**The biaxial strain in the (0001) plane at which Al2SbAs (R3m) reaches a target minimum direct gap**

This section describes how I searched for the biaxial strain in the (0001) plane at which the minimum direct gap of Al2SbAs (R3m) equals 0.436 eV within 0.007 eV, with calculations at the PBE+D3(BJ) level in Quantum ESPRESSO 7.5. Only -1.5, -0.75, 0, +0.75 and +1.5 % can be used as settings.

A first run at 0 % results in 0.512 eV. This is above the target, and a single run does not show which way to go, so I made a second run at -1.5 %. It gives 0.580 eV. A linear estimate from the last two points gives about +1.68 %, so I chose the nearest available setting, +1.5 %. This yields 0.431 eV. The value is within the tolerance, so the search was complete after three runs.

For reference, all of these runs are collected in the following table in the order I made them.

```
strain (%)  minimum direct gap (eV)
0                             0.512
-1.5                          0.580
1.5                           0.431
```